Selecting one of the crystals that contain aluminium by its density

Which of the 15 crystals that contain aluminium has a density within 0.20 g/cm³ of 2.08 g/cm³? I calculated the candidates in turn with PBE, using VASP 6.6.1.

For guidance, the table gives the known mean atomic mass of every candidate.

| candidate | structure | mean atomic mass (u) |
|---|---|---|
| AlGaIn4As5P | Cm | 80 |
| Y2Sc3AlN6 | Cm | 35 |
| Al2InAs3 | P3m1 | 66 |
| AlGaO3 | Pnma | 29 |
| AlIn2BiP2 | P3m1 | 88 |
| Al2Ga2PN3 | Cm | 33 |
| La2AlNiO6 | P4/mmm | 46 |
| Al2GaSb3 | P3m1 | 81 |
| AlAg5 | P2/m | 94 |
| Al5AuS8 | F-43m | 42 |
| Mg14AlGa | P-6m2 | 27 |
| TiAlCoRh | P4mm | 59 |
| ScAlN2 | P-6m2 | 25 |
| Al4In4Sb5As3 | P3m1 | 88 |
| Al2Ga3As3P2 | Imm2 | 55 |

For crystals that contain aluminium, previous results indicate that the mean atomic mass and the density tend to rise together: where the mean atomic mass is higher, the density is mostly higher as well. This informs the order of candidates. For the first candidate, AlGaIn4As5P, the density comes out as 4.93 g/cm³. The value is too high. Moving to a lower mean atomic mass, the next candidate was Y2Sc3AlN6, with 35 u, and it gave 4.80 g/cm³. Since the result is above the target, I chose a crystal with a lower mean atomic mass, namely Mg14AlGa (27 u), which gave 2.07 g/cm³. With this result, the crystal sought has been found, after three runs.